Finding the pressure that gives CdPb4Te5 (C2/m) a chosen band gap

The question is which pressure brings the band gap of CdPb4Te5 (C2/m) to 0.29 eV within 0.01 eV. It is answered by runs with r2SCAN in VASP. Results can be obtained at 0, 1.5, 3, 4.5 and 6 GPa only.

The first run is at 0 GPa and gives 0.56 eV. The first run used an end setting. Its result is too high. So the remaining candidates all lie on one side. The run at 3 GPa comes next. It yields 0.42 eV. A straight line through the last two runs reaches the target near 5.8 GPa. The nearest available setting is 6 GPa, which gives 0.29 eV. This matches the target of 0.29 eV within the tolerance. The search stops here.